Using SCAN in VASP, we search for the pressure at which the volume per atom of Si2N2O (Cmc2_1) equals 10.27 Å³, give or take 0.08 Å³. Calculations are available only at 0, 4, 8 and 16 GPa, so the answer has to be one of these settings.

We begin at 8 GPa and obtain 11.06 Å³. The value so far is too high. Since pressure lowers the volume per atom, the next setting to try is 16 GPa, which gives 10.30 Å³. The result is therefore acceptable and no further runs are needed.